This section determines the strain along [100] under uniaxial stress at which KLaTi2O6 (Amm2) attains a volume per atom of 12.351 Å³, within 0.004 Å³, using MACE-MPA-0 calculations carried out in MACE 0.3.16. Calculations are available at 0, +1, +2 and +3 % and at no other settings.

Starting at 0 % gives a value of 12.273 Å³.

So far the result is too low. It is known that stretching a crystal usually gives it more volume, and this points the search toward +2 %. The value there is 12.349 Å³. That is close enough to the target of 12.351 Å³, so no further run is needed.